Calculations with SevenNet-l3i5 in SevenNet, made one candidate at a time, are used to find which of 12 crystals that contain selenium reaches a maximum zone-centre phonon frequency without LO shift of 156.0 cm⁻¹, within 8.0 cm⁻¹. The mean nearest-neighbour distance of every candidate is known from earlier calculations and is listed here.

```
candidate              mean nearest-neighbour distance (Å)
RbAgSe (half-Heusler)                                 3.14
BaPt2Se3 (P4_12_12)                                   2.60
Na2OsSe4 (P-62m)                                      2.64
CdHgTeSe (Pmm2)                                       2.76
LiSbSeO (R3m)                                         2.46
Mg2ZnCdSe4 (C2/m)                                     2.74
Zn5Cd2SeS6 (R3m)                                      2.40
SnPb2TeSe2 (P-3m1)                                    3.11
Mg2Cu2SeS3 (P3m1)                                     2.33
Sn4Se7S (C2)                                          2.55
Mg2Cd2SeS3 (P3m1)                                     2.53
Ba5Se4O (I4/mmm)                                      3.07
```

Looking at earlier results for crystals that contain selenium, a larger mean nearest-neighbour distance generally comes with a lower maximum zone-centre phonon frequency without LO shift. This trend, limited to crystals that contain selenium, shapes the search. The search opens with BaPt2Se3, and the result is 270.1 cm⁻¹. Since the value is above the target, a crystal with a larger mean nearest-neighbour distance comes next. Ba5Se4O, whose mean nearest-neighbour distance is 3.07 Å, yields 252.0 cm⁻¹. Too high, so we turn to a larger mean nearest-neighbour distance, choosing RbAgSe (3.14 Å), which gives 134.5 cm⁻¹. From the last two results, the linear estimate is a mean nearest-neighbour distance of about 3.13 Å. SnPb2TeSe2 comes nearest among those not yet tried, with 3.11 Å, and gives 148.0 cm⁻¹. This is the crystal being sought, so the search ends here.